# Which of the films that contain oxygen has the wanted electron affinity?

Using GPAW 26.7.0 with PBE0@PBE, candidates from 12 films that contain oxygen are calculated one by one until the electron affinity matches 2.754 eV within 0.200 eV. Structures were not relaxed with the method used here but earlier, with PBE.

From earlier calculations, the band gap is already known for each candidate:

| candidate | crystal structure | film | band gap (eV) |
|---|---|---|---|
| Mg2CdO3(010) | Immm | 9.0 Å | 3.95 |
| GeO2(010) | Pbcn | 8.1 Å | 3.60 |
| Mg3Zn2O5(001) | Immm | 22.7 Å | 3.64 |
| HfO2(010) | P2_1/c | 7.8 Å | 4.13 |
| Ta2O5(010) | Pmmn | 6.6 Å | 4.41 |
| In2O3(0001) | R-3c | 4.9 Å | 3.27 |
| Cd2As2O7(110) | C2/m | 11.1 Å | 4.30 |
| BeO(100) | P4_2/mnm | 9.3 Å | 7.99 |
| AlGaO3(0001) | R-3 | 13.4 Å | 6.06 |
| ZrHfO4(010) | P2_1/m | 3.6 Å | 6.21 |
| BaLaGaO4(100) | I4mm | 9.9 Å | 4.23 |
| La2SO2(11-20) | P-3m1 | 10.2 Å | 4.39 |

For films that contain oxygen, the band gap and the electron affinity mostly move in opposite directions in earlier results, with a larger band gap going with a smaller electron affinity. The choice below follows this.

1. The search begins with BaLaGaO4(100), whose electron affinity is 1.697 eV.
2. The result is too low, so the search moves to a smaller band gap. For In2O3(0001), with 3.27 eV, the value is 3.928 eV.
3. Taking a straight line through the last two points, the target falls at a band gap of about 3.78 eV. Nearest among the rest is Mg3Zn2O5(001) at 3.64 eV, giving 3.921 eV.
4. Since the result is too high, we pick a crystal with a larger band gap, namely HfO2(010) (4.13 eV), and get 1.258 eV.
5. A straight line through the last two results puts the target at a band gap of about 3.85 eV. Among the candidates left, Mg2CdO3(010) comes nearest (3.95 eV), and it gives 2.681 eV.

This crystal matches the target of 2.754 eV within the tolerance, so it is the one we were looking for.